The search covers 13 crystals of three elements. Target: an effective electron mass of 0.326 mₑ, within 0.030 mₑ. Each candidate is calculated in turn, with SCAN in VASP. The geometries are r2SCAN-relaxed. Earlier calculations supply the minimum direct gap for each candidate. The table below gives them.

| candidate | structure | minimum direct gap (eV) |
|---|---|---|
| Sc2Si2O7 | Fd-3m | 4.39 |
| Mg5HgTe6 | Cm | 1.88 |
| Li2PtCl6 | Fm-3m | 1.95 |
| Hf3SnO8 | P-4m2 | 3.26 |
| HfGeO4 | R-3m | 5.00 |
| Si3Ge3N8 | Pm | 3.82 |
| Zn4Te3Se | I-42m | 1.51 |
| LiInSe2 | I-42d | 2.05 |
| ZrSiO4 | Pmma | 4.63 |
| K2SnF6 | Fm-3m | 6.36 |
| HfSnS4 | Imma | 0.74 |
| B6AsN5 | Cm | 1.48 |
| ThPtSn | half-Heusler | 0.71 |

Among crystals of three elements, a larger minimum direct gap mostly goes with a larger effective electron mass. Earlier results show this. The choice of candidate follows it.

The first candidate is K2SnF6. Its effective electron mass comes out at 0.700 mₑ. The result is too high. Next is HfGeO4, with a smaller minimum direct gap (5.00 eV). It gives 0.681 mₑ. That is too high. The next candidate has a smaller minimum direct gap: Hf3SnO8, at 3.26 eV. It gives 0.462 mₑ. The linear estimate calls for a minimum direct gap near 2.18 eV. The closest remaining candidate is LiInSe2, with 2.05 eV. The result is 0.242 mₑ. The target of 0.326 mₑ was not reached. The results point to a minimum direct gap between 2.05 eV and 3.26 eV for the wanted crystal. This follows from the rule that guided the search. No untried candidate has a minimum direct gap in that window. The best result was 0.242 mₑ, for LiInSe2.